The band gap of crystals of space group P3m1 that contain sulfur and the closest match to a target

Of 13 crystals of space group P3m1 that contain sulfur, one is sought whose band gap comes to 2.07 eV, within 0.08 eV. Each candidate is calculated in turn with PBEsol in the unnamed plane-wave code. Earlier calculations give the formation energy of each candidate:

| candidate | formation energy (eV/atom) |
|---|---|
| Zn2Pb2TeSe2S | -0.39 |
| Cd4Pb2SeS5 | -0.51 |
| Mg3Cu3SeS5 | -0.72 |
| MgZn3S4 | -0.96 |
| Pb2SeS | -0.42 |
| NiCuSeS | -0.20 |
| Zn3PbS4 | -0.65 |
| Zn5HgSe2S4 | -0.66 |
| BeCd5Se3S3 | -0.60 |
| ZnCd5Se3S3 | -0.61 |
| Ni3Cu3Se5S | -0.16 |
| ZnS | -0.83 |
| CdHgSn2S4 | -0.27 |

For crystals of space group P3m1 that contain sulfur, earlier results link a higher formation energy to a smaller band gap in most cases. The choice of the next candidate follows this trend.

The first candidate is Zn5HgSe2S4, with a band gap of 0.84 eV. To raise the result, a crystal with a lower formation energy is taken: MgZn3S4 (-0.96 eV/atom). Its result is 2.22 eV. Since the value lies above the target, ZnS is chosen next for its higher formation energy of -0.83 eV/atom. It yields 2.09 eV. This crystal meets the target of 2.07 eV within the tolerance and is the one that was looked for.